Locating a desired effective electron mass among crystals of space group I-4

Among 8 crystals of space group I-4, we searched for one with an effective electron mass of 0.63 mₑ, within 0.02 mₑ, calculating the effective electron mass with LDA in SIESTA for one candidate at a time. All calculations used structures previously relaxed with PBE.

Prior calculations supplied the band gap for the candidates, which is tabulated as follows.

| candidate | band gap (eV) |
|---|---|
| Mg4NbInO8 | 2.523 |
| HfSi5N8 | 3.206 |
| ZrHfGe2O8 | 3.700 |
| ZrSi5N8 | 3.117 |
| SrCaTiSnO6 | 2.741 |
| YMg4NbO8 | 2.980 |
| ZrHfSiGeO8 | 3.864 |
| Mg4ScNbO8 | 3.377 |

For crystals of space group I-4, earlier results indicated that the effective electron mass was mostly larger when the band gap was larger. The choice of candidates followed this trend.

1. We began with ZrHfSiGeO8, which gave 1.54 mₑ.
2. To lower the result, we selected SrCaTiSnO6, whose band gap of 2.741 eV was smaller, and obtained 0.64 mₑ.

The search among crystals ended here, as this candidate matched the target within the tolerance.